## Finding the pressure that gives ZnS (zinc blende) the desired volume per atom

At which pressure does the volume per atom of ZnS (zinc blende) come to 18.546 Å³, within 0.060 Å³? The question was answered with PET-OMAD-S calculations carried out in UPET. Runs are available at 0, 1.5, 3, 4.5 and 6 GPa and at no other settings, which means the setting in question can only be one of these.

At 6 GPa, the first value obtained is 17.962 Å³.

It is known that pressure lowers the volume per atom. With the current value too low, this pointed the search toward 4.5 GPa, and the run there gave 18.235 Å³.

A linear estimate from the last two results places the target near 2.8 GPa. The closest setting available is 3 GPa, where the value is 18.534 Å³.

This lies within the tolerance, so the search ends here after three runs.

The table below lists every run described above, in the order in which it was carried out.

| pressure (GPa) | volume per atom (Å³) |
|---|---|
| 6 | 17.962 |
| 4.5 | 18.235 |
| 3 | 18.534 |